**Picking a crystal by its effective hole mass from crystals of space group I4mm**

Our task is to find, among 12 crystals of space group I4mm, a crystal whose effective hole mass is 0.36 mₑ, within 0.04 mₑ. We use PBEsol in VASP 6.6.1 and calculate one candidate after another.

The table below lists the band gap for each candidate, taken from earlier calculations.

```
candidate    band gap (eV)
Sr3ScNbO7              0.4
Zr3HfPb4O12            2.1
ScBiSeO2               1.3
Sr3HfSnO7              3.0
YAlInN3                1.0
ScBiTeO2               0.6
ScBiSO2                1.7
Th4SeS3O4              0.8
Sr3HfTiO7              1.8
Ca3HfGeO7              2.9
ZrTiSn2O6              1.4
MgSnPb3S5              0.4
```

We can use a trend seen in earlier results for crystals of space group I4mm. Those with a larger band gap mostly have a larger effective hole mass, which tells us where to look.

We start with MgSnPb3S5. Its effective hole mass comes out as 0.20 mₑ. To bring the value up, we go to a crystal with a larger band gap: ScBiTeO2, at 0.6 eV. This gives 0.30 mₑ. If we draw a straight line through the last two results, the target falls at a band gap of about 0.7 eV. The closest remaining candidate is Th4SeS3O4 (0.8 eV), which gives 0.39 mₑ. We have found our crystal, so the search is finished.